We determine the share of Se replaced by Te at which the longitudinal speed of sound of Cd2SeS (P3m1) reaches 3.740 km/s within 0.020 km/s, using PBE calculations in the unnamed plane-wave code. Calculations are available only at the following settings: 0, 33.3, 66.7 and 100 %.

Starting at 33.3 %, the calculation returns 3.620 km/s. The result is below the target. A single run does not indicate the direction, so 0 % is tested next, giving 3.727 km/s. This agrees with the target within the tolerance. The search ends after two runs.